A target band gap among crystals of space group R32

Among 13 crystals of space group R32, we look for one with a band gap of 1.39 eV, to within 0.07 eV. Candidates are calculated one after another with rev-vdW-DF2 in VASP 6.6.1. From earlier calculations, the mean nearest-neighbour distance of every candidate is known. The values are:

```
candidate  mean nearest-neighbour distance (Å)
Ta2NbN3                                   2.22
AlBN2                                     1.56
B3AsN2                                    1.55
Ta2VN3                                    2.17
B3PN2                                     1.53
Zn3CO                                     1.95
Zn3SeC                                    2.16
B3SbN2                                    1.59
Ni3S2                                     2.24
Ta2WN3                                    2.21
InBN2                                     1.63
Au5Sn                                     2.93
Zn3CS                                     2.12
```

In earlier results for crystals of space group R32, the mean nearest-neighbour distance and the band gap mostly move in opposite directions: a larger mean nearest-neighbour distance, a smaller band gap. This trend guides the search among the candidates.

1. First candidate: Zn3SeC, with 1.01 eV.
2. The value is below the target. The next candidate, Zn3CO, has a smaller mean nearest-neighbour distance of 1.95 Å and yields 1.41 eV.

The tolerance is met, and the search ends with this crystal.